Strain along [001] under uniaxial stress as a control on the minimum direct gap of LiF (rock salt)

I now ask what strain along [001] under uniaxial stress brings the minimum direct gap of LiF (rock salt) to 8.66 eV, allowing a tolerance of 0.01 eV. To find out, I carried out a series of PBE calculations in ABINIT 10.8.3. Calculations are available only at the following settings: 0, +1, +2 and +3 %.

At 0 %, the starting point, the result is 8.76 eV. I began at one end of the range of settings, and the result there was too high. All remaining candidates lie on the opposite side, so the second run uses +1 %. It gives 8.71 eV. From the last two runs, a linear estimate puts the target at roughly +2.0 %. At +2 %, the nearest available setting, the result is 8.65 eV. This lies within the tolerance of the target, so I end the search here, after three runs.

Every run mentioned above is listed in the next table, in the sequence in which I carried them out.

```
strain (%)  minimum direct gap (eV)
0                              8.76
1                              8.71
2                              8.65
```